Matching a chosen minimum direct gap within a set of crystals that contain indium

Goal of this workflow: among 10 crystals that contain indium, find one whose minimum direct gap is within 0.080 eV of 1.801 eV. The candidates are calculated one at a time in GPAW 26.7.0 at the r2SCAN level.

Each candidate's formation energy is known from previous calculations and is listed below.

```
candidate,structure,formation energy (eV/atom)
InCu7O4,C2/m,-0.46
Cs3InBr6,Fm-3m,-1.75
InAlN2,P-6m2,-0.45
In4SbP3,P-43m,-0.31
Al2In2BP5,Cm,-0.39
Y2ScIn3N6,C2,-0.96
AlGaIn8As10,Cm,-0.42
AlIn3O6,R-3,-2.12
AlInAg2Te4,I-4,-0.41
In4AsP3,Cm,-0.38
```

Earlier results for crystals that contain indium show that those with a higher formation energy mostly have a smaller minimum direct gap. This guides which candidate to try next.

Our first calculation is for InCu7O4, with a result of 0.695 eV. We need to go up, so we try Y2ScIn3N6, whose formation energy of -0.96 eV/atom is lower. The calculation gives 1.795 eV. Since the value is within the tolerance, this is the crystal the search was meant to find.